The target is a lattice parameter a of 3.0649 Å for TiCu (P4/nmm), with a tolerance of 0.0020 Å. The setting varied is pressure, and each point is calculated with PBEsol in GPAW. Calculations are available only at 0, 1.5, 3 and 6 GPa.

At 0 GPa, the first calculation yields 3.0800 Å. The value so far is too high. Since pressure usually shortens the lattice parameters, the next run uses 1.5 GPa, which gives 3.0693 Å. The direction is right, so the search continues further, to 3 GPa, and obtains 3.0592 Å. Between the neighbouring settings 1.5 GPa and 3 GPa, the result crosses 3.0649 Å, but neither setting lands within the tolerance. The nearest result is 3.0693 Å, at 1.5 GPa. Interpolating linearly between the two gives about 2.2 GPa for the target.